Search among crystals that contain beryllium for a given electronic permittivity

Of 9 crystals that contain beryllium, the one whose electronic permittivity equals 5.656 to within 0.200 is to be identified. Calculations are done singly, with PBE using VASP. From previous calculations, the following values of the band gap are known for the candidates.

| candidate | structure | band gap (eV) |
|---|---|---|
| ZnBeO2 | Cm | 2.64 |
| SrBe3O4 | P-62c | 4.11 |
| NaBe2BO3F2 | R32 | 5.64 |
| BeSe | zinc blende | 2.67 |
| ZnBeSe2 | I-42d | 2.41 |
| BeSiN2 | I-42d | 3.56 |
| LiBeBi | P6_3/mmc | 0.80 |
| KBe2BO3F2 | R32 | 6.04 |
| MgBe3O4 | Cm | 5.49 |

Among crystals that contain beryllium, a larger band gap has in earlier results mostly gone with a lower electronic permittivity, and the selection is made accordingly. The first calculation, for NaBe2BO3F2, yielded 2.172. Too low. Following the rule of thumb, SrBe3O4 was chosen next for its smaller band gap of 4.11 eV, and it gave 3.140. As the value is too low, the search moved to a smaller band gap, choosing BeSiN2 (3.56 eV). The calculation gave 4.578. A linear estimate from the last two results placed the target at a band gap of about 3.15 eV. The nearest candidate left was BeSe (2.67 eV), which gave 6.009. After four runs, no crystal meeting the condition has been found. The results and the search rule together place the band gap of the wanted crystal between 2.67 eV and 3.56 eV, a range that no remaining candidate occupies. Nearest to the target of 5.656 was BeSe, with 6.009.